# Tuning the band gap of Sc3Ga2N5 (I4/mmm) by share of Ga replaced by Al

For Sc3Ga2N5 (I4/mmm), the question is which share of Ga replaced by Al gives a band gap of 1.318 eV, with a tolerance of 0.020 eV. The runs use mBJ in VASP. Structural relaxation was done beforehand with r2SCAN, a different method from that of the calculations themselves. Calculations are available only at 0, 25, 50 and 100 %.

Starting at 100 %, the result is 1.268 eV. The search began at the end of the range of settings, where the result came out too low. This leaves settings on one side only. With 50 % the calculation gives 1.362 eV. No available setting meets the target of 1.318 eV. Its value lies between the results for the neighbouring settings 50 % and 100 %, but both miss the tolerance. The nearest is 50 %, at 1.362 eV, and a linear interpolation places the target at about 73 %.